Finding a suitable bulk modulus among crystals of four elements

Which of 12 crystals of four elements has a bulk modulus of 211 GPa, within 1 GPa? To answer this, we calculate the bulk modulus with GFN1-xTB in tblite 0.8.0, one candidate at a time.

Each candidate's mean nearest-neighbour distance has been calculated before, and the values are summarised below.

```
candidate    structure  mean nearest-neighbour distance (Å)
Ga2In3AsP4         R3m                                2.497
B6AsP2N3          P31m                                1.713
Ga4InAs4P          I-4                                2.464
AlGaIn4P6         P3m1                                2.492
In4AsP2N         P-42m                                2.410
Al4Ga3As3P4        R3m                                2.407
AlGaInP3            Pc                                2.416
Si10GeSn4C          Pm                                2.329
Al4SbAsP2        I-42m                                2.404
Al2Ga3InAs6       C222                                2.437
Sc2Ga5InN8       P-42m                                1.961
Al3Ga3AsP5          Cm                                2.405
```

Among crystals of four elements, earlier results show a general pattern: where the mean nearest-neighbour distance is larger, the bulk modulus is mostly lower. This helps guide the search. Our first choice is AlGaInP3, and its bulk modulus turns out to be 71 GPa. That is too low, so the next candidate should have a smaller mean nearest-neighbour distance: B6AsP2N3, at 1.713 Å. It gives 211 GPa. This matches the target within the tolerance, so this crystal is the one we were looking for.